Exercise: at which biaxial strain in the (0001) plane does the volume per atom of ZrS2 (CdI2 type) reach 21.27 Å³, within 0.03 Å³? Calculations with PBE+D3(BJ) in VASP answer this. The search is restricted to -1.5, -1, -0.5 and 0 %, since no other settings can be run.

The first run, at 0 %, gives 21.79 Å³. The value is too high. We know that stretching a crystal usually gives it more volume, so −1 % is the setting to try, and it yields 21.44 Å³. A straight line through the last two runs reaches the target at about −1.49 %. The nearest available setting is −1.5 %, which gives 21.26 Å³. The result meets the target 21.27 Å³ within the tolerance, so no further run is needed.